Tuning the minimum direct gap of AlCuTe2 (I-42d) by biaxial strain in the (001) plane

We determine the biaxial strain in the (001) plane for which the minimum direct gap of AlCuTe2 (I-42d) equals 2.497 eV within 0.002 eV, and we do so by running TASK calculations in GPAW 26.7.0. The crystal structures come from an earlier relaxation with HSE06. We can only run the calculations at -2.4, -1.6, -0.8 and 0 %.

At 0 %, our first run yields 2.376 eV.

I start at one end of the range, and the result falls short. This leaves settings on one side only. With -1.6 %, the value becomes 2.493 eV.

Since the last step brings us closer without reaching the target, we go on to -2.4 %, which gives 2.497 eV.

Since the value is within the tolerance, the search ends.